For CoCu5Ag2 (P3m1), which strain along [1-100] under uniaxial stress gives a mean nearest-neighbour distance of 2.522 Å, within 0.001 Å? I find out by running WC calculations in SIESTA. For this exercise, runs are possible at -2.25, -1.5, -0.75 and 0 % only.

My first run, at 0 %, gives 2.535 Å. The current result is too high. I use the fact that stretching a crystal usually moves its atoms apart to choose the side, and run -1.5 %. The result is 2.526 Å. By a straight line through the two most recent points, the target lies at about -2.17 %. At -2.25 %, the closest setting I can use, I get 2.522 Å. The result lies within the tolerance, so I am done after three runs.